The mean nearest-neighbour distance of Pt3SeS5 (single layer) depends on the biaxial strain in its plane. Using PET-OMat-S+D3(BJ) in UPET, we search for the setting that brings it to 2.4125 Å, within 0.0008 Å. Runs are available at 0, +0.75, +1.5 and +2.25 % and at no other settings.

A first calculation is made at 0 %. The result is 2.4017 Å. Because the current value is too low and stretching a crystal usually moves its atoms apart, the setting is moved accordingly. The run at +1.5 % gives 2.4129 Å.

The target of 2.4125 Å is reached at +1.5 %, with 2.4129 Å, after two runs in total. If one interpolates between the runs, the value 2.4125 Å itself corresponds to a setting of about +1.446 %.